## Setting pressure so that Y2TaNbO8 (Immm) has the wanted volume per atom

Target: a volume per atom of 12.475 Å³ for Y2TaNbO8 (Immm), with a tolerance of 0.100 Å³. The setting to vary is the pressure, and the calculations use PBE in VASP 6.6.1. Only the settings 0, 5, 10 and 20 GPa are available, so the search is limited to these values.

The search opens with a run at 0 GPa, which gives 13.500 Å³. So far the result is too high. We know that pressure lowers the volume per atom, so the next run uses 10 GPa. It gives 12.797 Å³. The step helped but was too small. A run further along, at 20 GPa, gives 12.259 Å³. We end the search without a match. The neighbouring settings 10 GPa and 20 GPa bracket the target of 12.475 Å³, yet both miss the tolerance. 20 GPa comes closest, giving 12.259 Å³, and a linear estimate puts the target at about 16.0 GPa.